### AgAu4Pd (P-6m2): mean nearest-neighbour distance controlled by pressure

Question: at which pressure does the mean nearest-neighbour distance of AgAu4Pd (P-6m2) reach 2.648 Å, within 0.003 Å? Calculations with PBEsol in GPAW answer it. The accessible settings are limited to 0, 3, 6, 9 and 12 GPa.

The first run, at 0 GPa, gives 2.692 Å. 3 GPa is chosen next, because the value is too high and pressure usually brings the atoms closer together. It gives 2.677 Å. A linear estimate from the last two runs gives about 8.8 GPa. The next run uses the nearest setting, 9 GPa, and gives 2.649 Å. This meets the target: 9 GPa gives 2.649 Å, after three runs.